I looked for the pressure at which Si3N4 (I-43d) has a minimum optical phonon frequency of 253.9 cm⁻¹, within 0.5 cm⁻¹. The runs used SevenNet-0 in SevenNet 0.13.0. Keep in mind that the settings are limited to 0, 4, 8, 12 and 16 GPa.

First I tried 0 GPa. The result was 258.3 cm⁻¹. The first run used a setting at one end of the range, and its value was too high. So only settings on one side are left. Next I tried 8 GPa. It gives 253.9 cm⁻¹. This lies within the tolerance of the target. The search took two runs.